Which of 13 elemental crystals has a Grüneisen parameter of 1.0? A deviation of up to 0.1 is accepted. The Grüneisen parameter is computed with r2SCAN in VASP, for one crystal after another.

Earlier calculations provide the starting data. The table lists the bulk modulus for each candidate.

<table>
<tr><th>candidate</th><th>structure</th><th>bulk modulus (GPa)</th></tr>
<tr><td>Rh</td><td>P6_3/mmc</td><td>282.70</td></tr>
<tr><td>Pt</td><td>fcc</td><td>272.76</td></tr>
<tr><td>Cu</td><td>R-3m</td><td>162.43</td></tr>
<tr><td>Cr</td><td>bcc</td><td>284.97</td></tr>
<tr><td>Mn</td><td>fcc</td><td>309.30</td></tr>
<tr><td>Rh</td><td>fcc</td><td>284.83</td></tr>
<tr><td>Si</td><td>Cmcm</td><td>84.99</td></tr>
<tr><td>Te</td><td>P3_121</td><td>16.42</td></tr>
<tr><td>Pd</td><td>P6_3/mmc</td><td>185.48</td></tr>
<tr><td>Ti</td><td>hcp</td><td>119.65</td></tr>
<tr><td>Nb</td><td>Fd-3m</td><td>178.03</td></tr>
<tr><td>Te</td><td>R-3</td><td>12.05</td></tr>
<tr><td>Sc</td><td>hcp</td><td>55.13</td></tr>
</table>

Among elemental crystals, a higher bulk modulus mostly goes with a larger Grüneisen parameter. The search uses this to choose the next candidate.

Candidate one is Si. It yields 0.3.

The value falls short of the target. A crystal with a higher bulk modulus is chosen next: Pd, at 185.48 GPa. It gives 2.4.

A linear estimate from the last two results points to a bulk modulus of about 118.49 GPa. The closest remaining candidate is Ti, with 119.65 GPa. Its result is 1.1.

Its result matches the target of 1.0 within the tolerance. This crystal is the one sought.